**Search among crystals that contain oxygen for a given effective hole mass**

Among 12 crystals that contain oxygen, the workflow seeks one with an effective hole mass within 0.080 mₑ of 0.595 mₑ, calculating the effective hole mass with LDA in VASP for one candidate at a time. The band gap of every candidate is known from earlier calculations and is listed below.

| candidate | structure | band gap (eV) |
|---|---|---|
| Sr2TaBiO6 | I4/m | 2.48 |
| NbAlSiGeO8 | I-4m2 | 3.42 |
| Mg4ZnCdO6 | P2/m | 2.64 |
| LuHf2NbO8 | Cmm2 | 2.74 |
| Si3GeO8 | C2/m | 4.12 |
| Zr3HfTe2S2O4 | P1 | 1.38 |
| Mg2SiO4 | P-3m1 | 4.90 |
| TiOF2 | P4/mmm | 2.07 |
| SiGeSn6O16 | Pmmm | 1.36 |
| BaCaHfTiO6 | I-4 | 2.75 |
| Mg2TiGeO6 | R3 | 3.28 |
| Th2SiGeO8 | I-4m2 | 4.41 |

Within crystals that contain oxygen, candidates with a larger band gap have mostly shown a larger effective hole mass in earlier results, which directs the selection.

Run 1: Si3GeO8, giving 1.226 mₑ. To lower the result, Mg2TiGeO6 is tried, with a smaller band gap of 3.28 eV. It gives 1.553 mₑ. Against the rule of thumb, Mg2TiGeO6 moved the result away from the target. Band gap alone does not decide, and the search goes on. Next, with a smaller band gap: TiOF2 (2.07 eV), giving 0.556 mₑ. TiOF2 gives 0.556 mₑ, which meets the target of 0.595 mₑ. The search took three runs.